### Finding the thickness of a film with (10-10) faces at which AlAs (wurtzite) reaches a target minimum direct gap

Calculations with LAK in VASP 6.6.1 were used to determine the thickness of a film with (10-10) faces at which AlAs (wurtzite) attains a minimum direct gap of 2.35 eV, within 0.01 eV. For the geometries, we relied on an earlier relaxation with r2SCAN. Within this study, runs can be made at 3.5, 6.9, 10.4 and 13.9 Å and at no other setting.

We started at 13.9 Å, which gives 2.33 eV. 10.4 Å was tried next, because the first run, made at the end of the range of settings, gave a value that was too low and left candidates on one side only. It gave 2.35 eV. The result agrees with the target of 2.35 eV within the tolerance, so the search stopped here.